Using PBE+D4 in VASP, I went through 10 crystals of three elements one at a time to find one with an effective electron mass of 0.382 mₑ, allowing 0.010 mₑ. For each candidate, the band gap from earlier calculations is shown in the table.

```
candidate         structure  band gap (eV)
CsCdF3     cubic perovskite           3.28
RbLi2Sb             Heusler           1.16
Hg3SeS2                  C2           0.89
GaInSe3                 R3m           0.33
AlInAs2               P-4m2           0.70
AlIn2N3              Cmc2_1           0.69
Al5AuS8               F-43m           1.16
KAgCl2                P-3m1           2.64
NaInO2                 R-3m           2.00
Ba4TeSe3              Pm-3m           1.83
```

I relied on a trend seen in earlier results for crystals of three elements: a larger band gap mostly came with a larger effective electron mass.

The first candidate was AlInAs2, and its effective electron mass came out as 0.057 mₑ. Since the value was too low, I went for NaInO2, with a larger band gap of 2.00 eV. It came out at 0.273 mₑ. From a linear estimate based on the last two results, the target corresponded to a band gap of roughly 2.66 eV. The closest remaining candidate was KAgCl2, at 2.64 eV, which gave 0.386 mₑ. With this crystal inside the tolerance, the search was complete after three runs.